This search finds the pressure for which the lattice parameter c of Ga5Sb2As2P (R3m) equals 51.30 Å within 0.07 Å. Calculations: PBE, CP2K 2026.2. Calculations exist for 0, 3, 4.5 and 6 GPa and for no other settings.

A first calculation at 6 GPa returns 49.85 Å. The value so far is too low. Since pressure usually shortens the lattice parameters, the next setting is 3 GPa. It gives 50.51 Å. A straight line through the last two points gives about −0.6 GPa. The nearest available setting is 0 GPa. It yields 51.29 Å. The result meets the tolerance. We stop here.